## Finding the biaxial strain in the (001) plane that gives Os2Bi2O7 (Fd-3m) the mean nearest-neighbour distance we want

For Os2Bi2O7 (Fd-3m), we look for the biaxial strain in the (001) plane that brings the mean nearest-neighbour distance to 2.069 Å, within 0.001 Å. Each run uses PBEsol in VASP. The runs are limited to -0.75, 0, +0.75 and +1.5 %, and nothing in between.

At 0 %, our first calculation gives 2.061 Å.

Right now we are too low. Here the physics helps: stretching a crystal usually moves its atoms apart. That points us to +0.75 %, which gives 2.065 Å.

Fitting a straight line to the last two results, we land at roughly +1.50 %. The closest setting is +1.5 %, and there we get 2.069 Å.

That is within the tolerance, so we stop here after three runs.

The table below lists every run from above, in the order we ran them.

```
strain (%)  mean nearest-neighbour distance (Å)
0                                         2.061
0.75                                      2.065
1.5                                       2.069
```